For HfSnO3 (R-3), we look for the biaxial strain in the (0001) plane that gives a minimum direct gap of 3.433 eV (within 0.007 eV). Calculations with r2SCAN in GPAW 26.7.0 will tell us. The structures used here were not relaxed with the same method. They had been relaxed with rev-vdW-DF2 first. We can only run the calculation at a fixed set of settings. These are -4.5, -3, -1.5 and 0 %.

The first run is at 0 %. It gives 3.574 eV. The first run sat at the edge of the available settings. Its result was too high, so every remaining candidate lies on one side. We try -3 % and get 3.484 eV. From a straight line through the last two results, we expect the target near -4.7 %. The nearest setting on offer is -4.5 %. There we get 3.432 eV. The result lies within the tolerance. The search is over after three runs.